The task is to find, among 10 crystals that contain carbon, a crystal whose elastic constant C44 is 147.42 GPa within 5.00 GPa. I run PET-OMAD-S in UPET 0.3.1 for one candidate after another.

For each candidate, the formation energy is known from earlier work, and I collect the values in the following table.

| candidate | formation energy (eV/atom) |
|---|---|
| ZrTa4C5 (R-3m) | -0.7716 |
| W2Si3C5 (R3m) | 0.1203 |
| Hf2NbC2N (I4mm) | -1.2337 |
| TiTa2MoC2 (P3m1) | -0.5791 |
| Ti2MoCN2 (I4/mmm) | -1.2328 |
| Hf2Ti2CN3 (R3m) | -1.7108 |
| Ti2Mo2CN (I-4m2) | -0.6994 |
| Si7GeC8 (P3m1) | -0.1830 |
| TaSiC2 (R3m) | 0.0649 |
| Ge7C (P3m1) | 0.3192 |

For crystals that contain carbon, a higher formation energy has mostly gone with a lower elastic constant C44 in earlier results, and this guides my choice.

The first candidate is Ge7C, and its elastic constant C44 comes out as 39.63 GPa. Since the value is too low, I move to ZrTa4C5, whose formation energy is lower at -0.7716 eV/atom. The result is 210.01 GPa. I draw a straight line through the last two points and read off a formation energy of about -0.3709 eV/atom. Among those left, Si7GeC8 (-0.1830 eV/atom) is nearest, and I get 144.16 GPa. This is the crystal I was after, which ends the search.